# Finding a crystal with a set volume per atom among crystals of space group F-43m

Which of these 12 crystals of space group F-43m has a volume per atom of 20.28 Å³, to within 0.70 Å³? We work through them one at a time with PBEsol in VASP. Each candidate's mean atomic mass is known in advance and given below.

```
candidate	mean atomic mass (u)
BaAlAgH6	31
HfTiIr4	166
Si5CN8	19
GaAlSb2	85
CsKSnCl6	56
TiGaAgPd	83
NaLaTaRuO6	54
Li2CuGe	38
SrCdCuPd	92
TiNbIr4	152
HfTeS	113
CsKInAgCl6	61
```

To pick candidates we lean on earlier results for crystals of space group F-43m: those with a higher mean atomic mass mostly have a larger volume per atom.

1. For TiGaAgPd, the first candidate, the volume per atom is 15.22 Å³.
2. Since we fell short, we look for a higher mean atomic mass. SrCdCuPd, at 92 u, gives 20.19 Å³.

This is close enough to the target of 20.28 Å³, and the search ends with this crystal after two runs.